## Finding the pressure that gives KHf2InO6 (P4/mmm) a chosen density

This record follows a search for the pressure that brings the density of KHf2InO6 (P4/mmm) to 7.647 g/cm³, within 0.020 g/cm³. All runs used r2SCAN in GPAW 26.7.0. Keep in mind that runs exist for 0, 2.5, 5 and 7.5 GPa only.

The search begins with a run at 2.5 GPa. The result is 7.552 g/cm³.

The value so far is too low. Since pressure raises the density, the next run moves to 7.5 GPa, which gives 7.757 g/cm³.

A straight line through the two latest points meets the target at roughly 4.8 GPa, so the next run is at the nearest available setting, 5 GPa. It yields 7.657 g/cm³.

Since this is within the tolerance, the search is complete.